To establish the pressure that gives ScH4NF4 (I4/mcm) a volume per atom of 9.423 Å³ (tolerance 0.050 Å³), a series of PBE+D3(BJ) calculations was performed with VASP 6.6.1. Runs are available at 0, 2, 4 and 6 GPa and at no other settings.

The first calculation, at 0 GPa, gave 10.233 Å³. It is known that pressure lowers the volume per atom. With the current value too high, the search moved to 4 GPa, where the result was 9.417 Å³.

With this value inside the tolerance, the search was concluded. By interpolation, the precise value of 9.423 Å³ corresponds to about 3.97 GPa.